Screening crystals that contain tungsten for a given density of states near the Fermi level

Among 10 crystals that contain tungsten, one is sought whose density of states near the Fermi level equals 0.78 states/eV per atom within 0.02 states/eV per atom. Each candidate is calculated in turn with HSE06 in the unnamed code. The atomic positions and cell shapes were optimized in advance with another method, r2SCAN.

Each candidate's mean atomic mass is known beforehand and appears in the following table.

```
candidate  structure  mean atomic mass (u)
Ti3W5          Im-3m                132.85
RhIrWMo         Pmmm                143.73
Zr2WSi2       P4/mbm                 84.49
Ti2VWSi4        Pmm2                 55.36
W3Mo2N5        P-6m2                 81.35
VW2Si6          Fmmm                 65.24
TaWMo2P4        Pmm2                 85.07
NbWSi2Ge2       Cmmm                 79.70
TaNbRu3W        P4mm                126.82
Ir4W            I4/m                190.54
```

In earlier results for crystals that contain tungsten, those with a higher mean atomic mass mostly had a higher density of states near the Fermi level. The search relies on this trend when choosing candidates. The calculation for Ti3W5, the first candidate, gives 1.05 states/eV per atom. Because the last result is too high, the search moves to a crystal with a lower mean atomic mass, namely Zr2WSi2 (84.49 u). The result is 0.25 states/eV per atom. A straight line fitted to the previous two results reaches the target at a mean atomic mass of about 116.53 u. Of those not yet calculated, TaNbRu3W (126.82 u) comes nearest and yields 0.56 states/eV per atom. The search ended without a match. Judging from the results so far and the rule that guided the search, the sought crystal should have a mean atomic mass between 126.82 u and 132.85 u, but none of the untried candidates falls in that range. The closest result, 0.56 states/eV per atom, belonged to TaNbRu3W.